**Solution: choosing the biaxial strain in the (010) plane that gives Si3GeSn2N8 (Pm) its wanted band gap**

The task is to find the biaxial strain in the (010) plane at which Si3GeSn2N8 (Pm) has a band gap of 4.12 eV, within 0.01 eV. The runs use PBE0@PBE in GPAW. All structures come from an earlier relaxation with PBE, a different method. Runs can be done only at -3, -2, -1 and 0 %.

Run one is made at 0 % and gives 3.84 eV. Result of the first run: too low, at an extreme setting. That leaves the settings on one side only. Next: -1 %, which gives 4.00 eV. From the last two runs, a linear estimate gives about -1.8 %. Of the settings available, -2 % is nearest: 4.06 eV. By a linear estimate from the last two runs, the target lies near -3.0 %. The closest setting available, -3 %, gives 4.12 eV. This is within the tolerance, so the search ends here.